For SnPb (F222), the biaxial strain in the (100) plane that gives a density of 9.153 g/cm³, within 0.010 g/cm³, is sought here with PBEsol in Quantum ESPRESSO. Calculations can be carried out only at the following settings: -1, -0.5, 0, +0.5 and +1 %.

A first run at 0 % yields 9.296 g/cm³. It is known that stretching a crystal usually lowers its density. With the current value too high, the search moves to +1 %, and the run returns 9.158 g/cm³. The search is complete, since this value is within the tolerance.